For NiCu5Sn2 (Amm2), the pressure is sought that gives a change in volume per atom of −2.1 %, with a tolerance of 0.2 %. All runs use PET-OMat-S in UPET 0.3.1. Only the settings 2.5, 5, 7.5 and 10 GPa are available for the calculations.

Starting at 10 GPa, the calculation yields −6.9 %. Since the result at the extreme setting was already too low, the search continues on the one remaining side with 7.5 GPa, which gives −5.5 %. Drawing a straight line through the two latest results puts the target near 1.4 GPa, so the next run is at 2.5 GPa. It gives −2.1 %. With this result inside the tolerance, the search is concluded.